### Target maximum zone-centre phonon frequency without LO shift for ScCuTeS (Pmm2): search over strain along [001] under uniaxial stress

This search targets a maximum zone-centre phonon frequency without LO shift of 394.65 cm⁻¹, within 0.40 cm⁻¹, for ScCuTeS (Pmm2), varying the strain along [001] under uniaxial stress. All runs use PBEsol in VASP. Calculations are available only at the following settings: -3, -2, -1 and 0 %.

A first calculation at -3 % gives 391.78 cm⁻¹. The first run used the extreme setting at one end of the available range, and its value was already too low. Only settings on one side of it could therefore raise the value, and the next run used -1 %, which gave 397.43 cm⁻¹. A linear estimate based on the last two runs points to about -2.0 %, and the nearest available setting, -2 %, yields 394.70 cm⁻¹. The result agrees with the target of 394.65 cm⁻¹ within the tolerance, so no further runs were made.

All runs are collected in the following table in the order of execution.

| strain (%) | max. phonon at Γ, no LO shift (cm⁻¹) |
|---|---|
| -3 | 391.78 |
| -1 | 397.43 |
| -2 | 394.70 |